**Which of the crystals of four elements has the wanted effective hole mass**

Among 11 crystals of four elements, the aim is one with an effective hole mass of 0.54 mₑ, within 0.02 mₑ. Candidates are calculated one after another with PBEsol in GPAW 26.7.0. The geometries come from a prior relaxation with rev-vdW-DF2.

Previous calculations provide the band gap for all candidates, as follows:

\begin{tabular}{lrr}
\hline
candidate & structure & band gap (eV) \\
\hline
HfPtSe2S2 & Pm & 0.46 \\
GeSnSeS & Pm & 0.70 \\
GeBiSbTe4 & R3m & 0.33 \\
Sn2Pb2Te3Se & Pm & 0.37 \\
Ge7SnSe6S2 & Pm & 0.56 \\
GeBi3SbTe7 & P3m1 & 0.34 \\
MgPbSeS & P-6m2 & 1.02 \\
GeBi3SbS7 & P3m1 & 0.49 \\
Pb4TeSe2S & Pm & 0.34 \\
ScGe2SbTe5 & P3m1 & 0.40 \\
Ge3SnSe2S2 & Pm & 0.70 \\
\hline
\end{tabular}

Among crystals of four elements, a larger band gap has mostly gone with a larger effective hole mass in earlier results. That guided the choice here. First candidate: GeBi3SbTe7, giving 0.06 mₑ. That is too low, so the next candidate has a larger band gap: GeSnSeS, at 0.70 eV. It gives 0.50 mₑ. Since the value is too low, the next choice is MgPbSeS, whose band gap is larger at 1.02 eV. The result is 0.55 mₑ. That meets the target of 0.54 mₑ, and the search stops after three runs.